**Which biaxial strain in its plane gives Hf2TeSeS2 (single layer) the wanted mean nearest-neighbour distance**

The goal is to find the biaxial strain in its plane at which the mean nearest-neighbour distance of Hf2TeSeS2 (single layer) comes to 2.6170 Å, give or take 0.0020 Å. The tool for this is SevenNet-l3i5, run in SevenNet. Runs were possible at a fixed set of values, namely -2.4, -1.2, 0, +1.2 and +2.4 %.

A first run at 0 % returns 2.6290 Å. The result is too high. Basic physics says that stretching a crystal usually moves its atoms apart. This makes -2.4 % the sensible next setting. It returns 2.6123 Å.

The last two runs define a straight line. It hits the target at roughly -1.7 %. At -1.2 %, the nearest setting, the value is 2.6206 Å. No setting hits the target. The results for -2.4 % and -1.2 %, two neighbouring settings, bracket 2.6170 Å. Both miss by more than the tolerance. The nearest is -1.2 %, which gives 2.6206 Å. Drawing a straight line between the two results puts the target at roughly -1.7 %.